The question here is at which biaxial strain in the (001) plane the in-plane stress of YAl2 (cubic Laves) reaches 0.912 GPa, within 0.200 GPa. I answer it with calculations using PW91 in GPAW. The calculations can be set up at -1, -0.5, +0.5 and +1 %, and at no other settings.

First run: at -0.5 %, the value is -0.977 GPa. The value so far is too low. Since more stretching needs more tensile stress, the next run moves to +0.5 %, which gives 0.934 GPa. That is close enough to the target of 0.912 GPa, and the search stops after two runs.